The target is a band gap of 2.107 eV, within 0.100 eV, among 12 crystals of four elements. Each candidate's band gap is calculated in turn with RPBE in SIESTA. Before these calculations, the structures were relaxed with LDA, a different method. The mean atomic mass of each candidate is already known and is listed below.

| candidate | structure | mean atomic mass (u) |
|---|---|---|
| Mn6ZnAgN2 | P4/mmm | 53.09 |
| NiPdSiGe | Pmc2_1 | 66.46 |
| BaCaSn2O6 | Pm | 51.08 |
| YSc2AlN4 | I-4m2 | 32.73 |
| Ti3Pd3Si2Ge | P-62m | 65.74 |
| BaCaZr2O6 | Pm | 45.59 |
| BaCaHf2O6 | Pm | 63.04 |
| NaAg2PS4 | I-42m | 49.74 |
| BaCaTi2O6 | Pm | 36.91 |
| NiCu7Ag2Pt2 | Pmm2 | 92.45 |
| NaAg2SbS4 | I-42m | 61.09 |
| Si3GeN4O2 | P1 | 24.49 |

In earlier results for crystals of four elements, the band gap was mostly smaller where the mean atomic mass was higher. I took this as the guide for the search. For Ti3Pd3Si2Ge, the first candidate, the result is 0.000 eV. Too low. I moved to a lower mean atomic mass with BaCaZr2O6 (45.59 u), which gives 3.108 eV. The last two results give a linear estimate of about 52.08 u for the mean atomic mass. Among the remaining candidates, BaCaSn2O6 is nearest at 51.08 u. It gives 1.300 eV. The linear estimate from the last two results is a mean atomic mass of about 48.63 u. The closest remaining candidate is NaAg2PS4, at 49.74 u, giving 2.073 eV. That meets the target of 2.107 eV, and the search stops after four runs.